Effect of thickness of a film with (11-20) faces on the mean nearest-neighbour distance of Al2O3 (R3m)

Goal: find the thickness of a film with (11-20) faces at which Al2O3 (R3m) has a mean nearest-neighbour distance of 1.811 Å, within 0.002 Å. We use MACE-MPA-0 calculations in MACE 0.3.16. The data set covers 6.1, 7.6, 9.1 and 10.6 Å and no other settings.

First run: at 6.1 Å, 1.788 Å.

The first result, from an end setting, was too low. Settings on one side are all that is left. We try 9.1 Å next. The result is 1.810 Å. This is close enough to 1.811 Å. The search is complete.